Using SIESTA at the vdW-DF level, we calculate the elastic constant C12 of 8 crystals with the cubic perovskite structure that contain oxygen one at a time until a value of 116.8 GPa, within 1.0 GPa, is found.

The table below gives the mean nearest-neighbour distance of each candidate, taken from previous calculations.

```
candidate  mean nearest-neighbour distance (Å)
TaCdO3                                    2.19
SnPbO3                                    2.28
PbTiO3                                    2.17
TaZnO3                                    2.17
TaHgO3                                    2.20
HfPbO3                                    2.27
PbZrO3                                    2.29
MgTaO3                                    2.18
```

Previous results for crystals with the cubic perovskite structure that contain oxygen reveal an inverse correlation: those with a larger mean nearest-neighbour distance mostly exhibit a lower elastic constant C12. This informs the order of evaluation.

We begin with PbZrO3, for which the elastic constant C12 is 82.2 GPa. With the value too low, a smaller mean nearest-neighbour distance is sought, and MgTaO3 (2.18 Å) is selected. It returns 98.0 GPa. The result is below the target, so PbTiO3, with a smaller mean nearest-neighbour distance of 2.17 Å, is calculated next and gives 115.8 GPa. This crystal thus satisfies the target, and the search ends after three runs in total.